For Ge3N4 (P6_3/m), the biaxial strain in the (0001) plane that gives a density of 5.12 g/cm³ within 0.01 g/cm³ is determined with PET-OMat-S, using UPET. Only the settings -1, 0, +1 and +2 % are available for runs.

The initial calculation is performed at +1 % and yields 5.03 g/cm³. Because stretching a crystal usually lowers its density, and the value so far is too low, the search was moved to -1 %. A value of 5.20 g/cm³ was found. A straight line through the last two runs reaches the target at about -0.1 %. The nearest available setting, 0 %, gives 5.12 g/cm³. This is within the tolerance, and the search ends after three runs.